The aim was to find the pressure for which the density of NiCu (P3m1) equals 9.93 g/cm³ within 0.03 g/cm³. All runs used LDA in GPAW. Calculations are available only at the following settings: 0, 2, 4 and 8 GPa.

The search started at 0 GPa with a result of 9.70 g/cm³. Because pressure raises the density, a value that is too low indicates on which side the target lies. The next run was therefore made at 4 GPa and yielded 9.87 g/cm³. Continuing in the same direction, the calculation at 8 GPa gives 10.03 g/cm³. The search ends without a setting that meets the tolerance. The target of 9.93 g/cm³ falls between the results obtained at 4 GPa and 8 GPa, which are adjacent among the available settings. The nearest value, 9.87 g/cm³, belongs to 4 GPa. A straight line between the two results would reach the target at about 5.5 GPa.